## Locating a target c-axis Drude plasma energy within a set of crystals of three elements

We sought which of 12 crystals of three elements has a c-axis Drude plasma energy of 6.2 eV, within 0.2 eV, calculating the c-axis Drude plasma energy one candidate at a time with PBEsol in the unnamed plane-wave code. Earlier calculations provide the Fermi velocity for every candidate, as summarized below.

\begin{tabular}{lr}
\hline
candidate & mean Fermi velocity (×10⁵ m/s) \\
\hline
HfRu2Ge (P4/mmm) & 2.683 \\
AlGaCo2 (P4/mmm) & 2.432 \\
Ti2GaN (R3m) & 3.396 \\
TaNbC2 (P4/mmm) & 8.669 \\
NbVC2 (R-3m) & 4.865 \\
TaNbSi2 (P-6m2) & 4.018 \\
ZrTaC2 (R-3m) & 7.274 \\
AlWN2 (P3m1) & 2.471 \\
TiMoGe (P3m1) & 2.778 \\
Nb2GaC (R3m) & 4.788 \\
NiCu2Ag (P4/mmm) & 4.753 \\
HfTaN2 (P-6m2) & 4.974 \\
\hline
\end{tabular}

Earlier results for crystals of three elements show that those with a higher Fermi velocity mostly have a higher c-axis Drude plasma energy. This guides the choice among the candidates. For the first candidate, Ti2GaN, the calculation gives 2.7 eV. With the result below the target, we turned to ZrTaC2, whose Fermi velocity of 7.274 ×10⁵ m/s is higher, and found 6.3 eV. The search therefore ends with this crystal, which is the one that was sought.